Finding the pressure that sets the Poisson's ratio of InAs (zinc blende)

We look for the pressure at which InAs (zinc blende) has a Poisson's ratio of 0.3425, within 0.0030. The runs use PBEsol in Quantum ESPRESSO. Calculations exist for 0, 1.5, 3 and 4.5 GPa and for no other settings.

Starting at 0 GPa yields 0.2958. After a first run at the end of the range that came out too low, only one direction is left. 1.5 GPa gives 0.3161. A straight line through the last two runs reaches the target near 3.5 GPa. The closest available setting is 3 GPa, which gives 0.3330. The linear estimate is about 3.8 GPa. We use 4.5 GPa, the nearest setting, and obtain 0.3478. Between 3 GPa and 4.5 GPa there is no further setting to try. Their results enclose the target of 0.3425, yet neither meets the tolerance. The best is 4.5 GPa, at 0.3478. A linear estimate puts the target at about 4.0 GPa.